Search for the biaxial strain in the (0001) plane that brings the strain normal to the plane of Bi2Te3 (R-3m) to 1.815 %, within 0.200 %. The values are calculated with PET-OMat-S+D3(BJ) in UPET. The calculations can be done at -1.5, -0.75, +0.75 and +1.5 % and at no other setting.

At -0.75 %, the first run gives 0.905 %. Because a crystal that is stretched in a plane usually gets thinner across it and the current value is too low, the next setting to try is -1.5 %. This yields 1.826 %. That meets the tolerance, and the search stops after two runs.